Target: a minimum direct gap of 1.391 eV for WTeO6 (Cmmm), within 0.030 eV. The setting varied is biaxial strain in the (100) plane, and each run uses PBEsol in GPAW. The choice of setting is confined to -1.6, -0.8, 0, +0.8 and +1.6 %.

At 0 %, the first result is 1.167 eV. As the value is too low and the direction is not yet known, the next run is at +0.8 %. It yields 1.025 eV. By a linear estimate the target lies at about -1.26 %. The nearest setting is -1.6 %, and it returns 1.402 eV. That is close enough to 1.391 eV, and the search finishes here.

Table of runs, in order of execution:

| strain (%) | minimum direct gap (eV) |
|---|---|
| 0 | 1.167 |
| 0.8 | 1.025 |
| -1.6 | 1.402 |